### Biaxial strain in the (0001) plane required for a target strain normal to the plane in Zr2InC (P6_3/mmc)

The aim was a strain normal to the plane of -0.891 % for Zr2InC (P6_3/mmc), with a tolerance of 0.200 %, reached by varying the biaxial strain in the (0001) plane. All runs were done in SIESTA at the LDA level. Runs were available for -3, -1.5, +1.5 and +3 %, and only for these.

The run at -1.5 % came first and yielded 0.913 %. It is known that a crystal that is stretched in a plane usually gets thinner across it. With the value too high, +1.5 % was chosen next and gave -0.861 %. Since this met the target within the tolerance, the search was complete after two runs.